Searching crystals of space group R3m for a target volume per atom

The question is which of 11 crystals of space group R3m has a volume per atom of 17.75 Å³ within 0.80 Å³. To answer it, we calculate the volume per atom with SevenNet-l3i5+D3(BJ) in SevenNet 0.13.0, taking the candidates one by one. We already know the mean atomic mass of all the candidates, and it is given in the following table.

```
candidate,mean atomic mass (u)
LiLaH2F2,31
BiSb3Se6,105
AlSbTeSe2,87
BiSb3Te6,134
BaCdSO,74
CdHgTeSe,130
MgGaInO4,39
Cs2SI3Br3,102
LiYI2F2,65
MoS2,53
BiSb3S6,77
```

Earlier results for crystals of space group R3m show that those with a higher mean atomic mass mostly have a larger volume per atom, and this guides our choice among the candidates.

We start with BaCdSO, whose volume per atom comes out as 21.32 Å³.

Since the result is too high, LiYI2F2 comes next. Its mean atomic mass of 65 u is lower. The calculation gives 24.24 Å³.

Contrary to the rule of thumb, LiYI2F2 took us further from the target, which shows that the mean atomic mass does not decide everything. The search goes on. Since the result is too high, MgGaInO4 comes next. Its mean atomic mass of 39 u is lower. The calculation gives 11.83 Å³.

A straight line through the last two results puts the target at a mean atomic mass of about 51 u. Of the crystals left, MoS2 comes nearest, with 53 u, and it gives 17.35 Å³.

With this result inside the tolerance, we have found the crystal we were looking for.